The share of N replaced by P giving AlN (wurtzite) a longitudinal speed of sound of 7.726 km/s (within 0.070 km/s) is sought. Each run uses PET-OMAD-S in UPET. Runs are available only at 0, 16.7, 66.7, 83.3 and 100 %.

First run at 66.7 % gives 8.241 km/s.

Too high. One run does not show the direction, so a second run at 16.7 %: 9.686 km/s.

From a linear fit to the last two runs, target near 85 %. Closest setting 83.3 % gives 7.769 km/s.

That meets the tolerance. No further runs needed.